## AlCl3 (C2/m): choosing the pressure to reach a target lattice parameter a

The question here is at which pressure the lattice parameter a of AlCl3 (C2/m) reaches 5.79 Å, within 0.01 Å. We answer it with MACE-MPA-0+D3(BJ) calculations in MACE 0.3.16. The choice is limited to 0, 1, 2 and 4 GPa. Runs at other settings are not possible.

At 0 GPa, the first calculation gives 5.95 Å. The result so far is too high, and pressure usually shortens the lattice parameters. On that basis the search continues with 2 GPa, which returns 5.86 Å. From the last two runs, a linear estimate gives about 3.6 GPa. At 4 GPa, the nearest available setting, the result is 5.79 Å. With this result inside the tolerance, the search is complete. It took three runs in total.

Below, the same runs are set out in a single table, in the order in which they were carried out.

```
pressure (GPa)	a (Å)
0	5.95
2	5.86
4	5.79
```